## Search for a chosen effective hole mass among crystals of three elements

Which of 11 crystals of three elements has an effective hole mass of 1.31 mₑ, within 0.08 mₑ? The effective hole mass is calculated for one candidate at a time, with WC in ABINIT. All structures were first relaxed with r2SCAN. The values were then calculated on these structures. Earlier calculations give the band gap of each candidate. The table below lists them.

```
candidate         structure  band gap (eV)
Ga2BP3                 Imm2           0.74
KPbCl3     cubic perovskite           1.95
MgZn3O4                P3m1           1.11
ScInN2               Pmn2_1           1.50
YTaO4                 P-4m2           2.34
CsCu3S2               P-3m1           1.56
CsLi3S2               P-3m1           2.62
Si3SnO8                C2/m           3.39
HfSiO4              P-42_1m           3.07
HfSnO3     cubic perovskite           1.72
CsAu3S2               P-3m1           2.02
```

In crystals of three elements, the band gap and the effective hole mass mostly rise together, as earlier results show. Those with a larger band gap thus tend to have a larger effective hole mass. This guided the search.

1. The first candidate is Ga2BP3. Its effective hole mass is 0.24 mₑ.
2. The result is too low. The next crystal, HfSnO3, has a larger band gap of 1.72 eV. It yields 0.38 mₑ.
3. This is too low. A crystal with a larger band gap is next. This is YTaO4, with a band gap of 2.34 eV. It gives 1.36 mₑ.

This crystal is the one sought. The search needed three runs in total.